# Searching crystals of space group C2 for a wanted formation energy

The target is a formation energy of −0.505 eV/atom, within 0.100 eV/atom, among 11 crystals of space group C2. Each candidate's formation energy is calculated in turn with PBE in VASP 6.6.1.

For each candidate, the volume per atom is known from previous calculations:

| candidate | volume per atom (Å³) |
|---|---|
| ScInSiGeO7 | 12.6 |
| Al5Sb2P3 | 24.1 |
| Mg3HgGe2Se8 | 27.3 |
| Al6SbAs2P3 | 23.1 |
| Na2TaNbO6 | 14.0 |
| YScSi2O7 | 12.5 |
| LuB3O6 | 12.4 |
| Sn3Pb2C5 | 17.5 |
| Hf2Nb4B5 | 13.8 |
| Zr3Si3N8 | 12.1 |
| ZnAg2SiSe4 | 25.4 |

The choice of candidates rests on earlier results for crystals of space group C2: those with a larger volume per atom mostly have a higher formation energy.

I started with Zr3Si3N8. Its formation energy comes out as −1.139 eV/atom. Too low. I moved to a larger volume per atom with Na2TaNbO6 (14.0 Å³), which gives −2.562 eV/atom. Contrary to expectation from volume per atom, the result for Na2TaNbO6 lies further from the target. The search continues with another candidate. Since the value is too low, the next choice is Al5Sb2P3, whose volume per atom is larger at 24.1 Å³. The result is −0.404 eV/atom. The last two results give a linear estimate of about 23.6 Å³ for the volume per atom. Among the remaining candidates, Al6SbAs2P3 is nearest at 23.1 Å³. It gives −0.470 eV/atom. So this crystal is the one that was wanted, and no further candidates need to be checked.